The aim is to find which of 14 crystals with the hcp structure has a shear modulus of 37 GPa, within 8 GPa, calculating one candidate at a time with PBE in VASP. From earlier calculations, volume per atom is already known for each candidate:

| candidate | volume per atom (Å³) |
|---|---|
| Ag | 17.890 |
| Os | 14.273 |
| Cu | 12.005 |
| Sc | 24.648 |
| In | 27.664 |
| Pd | 15.378 |
| Li | 20.180 |
| Au | 18.010 |
| Ti | 17.297 |
| Fe | 10.173 |
| Co | 10.827 |
| Tc | 14.407 |
| Ru | 13.755 |
| Ir | 14.581 |

For crystals with the hcp structure, earlier results indicate that shear modulus mostly falls where volume per atom is larger. The search uses this to pick candidates.

Starting with Ir, the calculation gives 145 GPa. Since the result is above the target, Li is chosen next for its larger volume per atom of 20.180 Å³. Its result is 5 GPa. From the last two results, a straight line points to a volume per atom of about 18.900 Å³. Closest to that is Au, with 18.010 Å³, which gives 23 GPa. Next, Pd is chosen, since its volume per atom of 15.378 Å³ lies nearest to the 16.322 Å³ given by a straight line through the last two results. It gives 35 GPa. The search is complete after four runs, since this crystal meets the target.